Setting the mean nearest-neighbour distance of Ge5Sn3 (P3m1) by adjusting the strain along [0001] under uniaxial stress

The question is at which strain along [0001] under uniaxial stress the mean nearest-neighbour distance of Ge5Sn3 (P3m1) reaches 2.577 Å, within 0.002 Å. I answered it with calculations using PET-OMat-S in UPET. Runs were only possible at -3.6, -2.4, -1.2 and 0 %, so the answer is limited to those points.

First try: 0 %, which gives 2.585 Å. The value so far is too high. Since stretching a crystal usually moves its atoms apart, the next setting to try is -2.4 %, which gave 2.565 Å. Based on a straight line through the previous two runs, about -1.0 % should do it. Running at -1.2 %, the nearest option, gives 2.576 Å. That is within tolerance of the target, so the search stops here.